# Following the lattice parameter a of MgZnO2 (P3m1) as the share of Mg replaced by Cd changes, up to the target value

We want the share of Mg replaced by Cd at which MgZnO2 (P3m1) has a lattice parameter a of 3.35 Å, give or take 0.01 Å. To find it we run PBEsol calculations with VASP. Keep in mind, though, that runs are possible at 0, 33.3, 66.7 and 100 % and nowhere in between.

Beginning at 100 %, the result is 3.38 Å.

The first run lay at the limit of the available settings, and its value is too high. Of the settings left, 66.7 % is taken next. The result is 3.36 Å.

That is close enough, and with two runs made the search is finished.